The strain along [11-20] under uniaxial stress is varied until the band gap of InSe (R3m) equals 0.173 eV to within 0.010 eV. Each run is a calculation with PBE+D3(BJ) in GPAW. Calculations are available only at the following settings: -2, -1, 0, +1 and +2 %.

An initial calculation at 0 % yields 0.293 eV. The result lies above the target. To establish which way the value moves, a further run is made at −2 %. It yields 0.416 eV. The straight line through the two latest results crosses the target at about +2.0 %. Accordingly, the next run is made at +2 %, the closest available setting. It gives 0.170 eV. This result is within the tolerance, and the search ends after three runs.

A complete record of the runs described above, in the order of execution, is given below.

| strain (%) | band gap (eV) |
|---|---|
| 0 | 0.293 |
| −2 | 0.416 |
| 2 | 0.170 |